The density of GaAl3N4 (Pm) is to be brought to 4.071 g/cm³, within 0.010 g/cm³, by adjusting the biaxial strain in the (010) plane. All runs use PBEsol in the unnamed code. Results can be obtained at -2, -1, 0, +1 and +2 %. Intermediate or additional settings are not available.

Starting at 0 %, the value obtained is 4.013 g/cm³. At this stage the result is too low. It is known that stretching a crystal usually lowers its density. The search therefore moves to -1 %, where the value is 4.066 g/cm³. The value is sufficiently close to the target of 4.071 g/cm³, and the search is complete after two runs.